### Target effective hole mass of Rb2CaH4 (I4/mmm): determination of the required biaxial strain in the (110) plane

For Rb2CaH4 (I4/mmm), the biaxial strain in the (110) plane giving an effective hole mass of 1.650 mₑ within 0.009 mₑ is located with r2SCAN calculations in GPAW 26.7.0. The settings available for runs are limited to -3, -2, -1 and 0 %.

The first run, at −2 %, gives 1.594 mₑ. This is too low, and the direction is not yet known, so a second run is made at −1 %. It gives 1.651 mₑ. The target of 1.650 mₑ is thus met within the tolerance, and the search is concluded after two runs. An exact 1.650 mₑ would correspond to about −1.02 %, as interpolated between the runs.